For TiAl8NiCu2 (P422) we set out to find the biaxial strain in the (110) plane at which its in-plane stress reaches −2.417 GPa, within 0.200 GPa, by calculation with SevenNet-l3i5 in SevenNet. Only the settings -2.4, -1.2, +1.2 and +2.4 % were available for runs, and no values between them have been computed.

The search opened with a run at −1.2 %, which gave −1.214 GPa. Since more stretching needs more tensile stress, and the value found so far was too high, the search shifted to −2.4 %, where the result was −2.541 GPa. This brought the search to an end after two runs: the setting −2.4 % gives −2.541 GPa, as close to −2.417 GPa as required.